## Biaxial strain in the (0001) plane as a control on the density of LuScO3 (P3m1)

We want the density of LuScO3 (P3m1) at 7.46 g/cm³, within 0.01 g/cm³. Calculations with SevenNet-l3i5+D3(BJ) in SevenNet tell us which biaxial strain in the (0001) plane achieves this. We treat the settings as a discrete list: 0, +0.8, +1.6 and +2.4 %. A run at any value outside this list is not possible.

We begin at 0 %, which gives 7.59 g/cm³. The value so far is too high. Since stretching a crystal usually lowers its density, we move to +0.8 %, which gives 7.54 g/cm³. We fit a straight line to the last two runs and read off about +2.08 %. The run at +2.4 %, nearest to that, gives 7.46 g/cm³. With this value inside the tolerance, the search is complete after three runs.